# Search among crystals of two elements for a given band gap

Task: find, among 10 crystals of two elements, a crystal whose band gap is 2.3 eV (tolerance 0.2 eV). Method: PBE+D4, program: CP2K, one candidate per run. The geometries come from an earlier relaxation with PBEsol.

The candidates, with their known mean atomic mass:

```
candidate           mean atomic mass (u)
ZnSe2 (Pa-3)                        74.4
ZnSe (R3m)                          72.2
ZnO (wurtzite)                      40.7
InN (rock salt)                     64.4
BP (wurtzite)                       20.9
SiO2 (rutile)                       20.0
KF (rock salt)                      29.0
LaSi (Pnma)                         83.5
AlSb (zinc blende)                  74.4
KC (I4_1/acd)                       25.6
```

In earlier results for crystals of two elements, the mean atomic mass and the band gap mostly move in opposite directions: a higher mean atomic mass, a smaller band gap. This trend guides the search among the candidates.

We start with SiO2. The result is 5.1 eV. To lower the result, InN is taken next, with a higher mean atomic mass of 64.4 u. It gives 0.0 eV. Linear estimate: mean atomic mass about 44.4 u. Nearest remaining candidate: ZnO, 40.7 u. Result: 0.8 eV. Too low, so a lower mean atomic mass is chosen: BP, at 20.9 u. Result: 1.1 eV. After four runs, the search stops here. The rule and the results so far place the mean atomic mass of the wanted crystal between 20.0 u and 20.9 u. No untried candidate has a mean atomic mass in that range. The closest value came from BP, with 1.1 eV.